The task is to find which of 10 crystals that contain oxygen has a mean nearest-neighbour distance of 2.137 Å, within 0.010 Å. The mean nearest-neighbour distance is computed with LDA in SIESTA, one candidate at a time. For each candidate the mean atomic mass is known in advance. The values are as follows.

| candidate | mean atomic mass (u) |
|---|---|
| SnPb3O4 (Imma) | 100.5 |
| HfW3S4O4 (Cmmm) | 76.9 |
| NbRuO4 (Pmn2_1) | 43.0 |
| HfPbO3 (P4mm) | 86.7 |
| SrHfTi2O6 (P4/mmm) | 45.8 |
| SnPbO2 (P4/nmm) | 89.5 |
| SrSnO3 (I4/mcm) | 50.9 |
| Sr2NbWO6 (P4/m) | 54.8 |
| Li8SO3 (Pm-3m) | 11.3 |
| MgCdW2O8 (P2) | 52.7 |

We rely on a trend seen earlier for crystals that contain oxygen: where the mean atomic mass is higher, the mean nearest-neighbour distance is mostly larger as well. This helps decide which candidate comes next.

Run 1: Sr2NbWO6, giving 2.119 Å. Since the value is too low, the next choice is HfW3S4O4, whose mean atomic mass of 76.9 u is higher. It yields 2.126 Å. The result falls short, so we pick SnPbO2, with a higher mean atomic mass of 89.5 u. Its result is 2.264 Å. The last two results, joined by a straight line, indicate a mean atomic mass of about 77.9 u. The next candidate is therefore HfPbO3, whose mean atomic mass of 86.7 u is closest, and the calculation gives 2.131 Å. This is close enough to the target, and the search among the candidates ends here after four runs.